The mean nearest-neighbour distance of Sc2GaN3 (P-3m1) depends on the biaxial strain in the (0001) plane, and the task is to find the setting at which it equals 2.205 Å within 0.003 Å. All calculations use LAK in VASP. For this question, the available settings are -1.2, 0, +1.2 and +2.4 %. Runs at any setting in between cannot be made.

The initial run is made at 0 % and gives 2.211 Å.
So far the value is too high. Since stretching a crystal usually moves its atoms apart, the next setting should lie on the side that corrects this, and −1.2 % was chosen. It gave 2.197 Å.
The closest result is that of 0 %, with 2.211 Å. It belongs to one of the two neighbouring settings −1.2 % and 0 %, whose results enclose the target of 2.205 Å without either falling within the tolerance. A straight line between them reaches the target at about −0.5 %.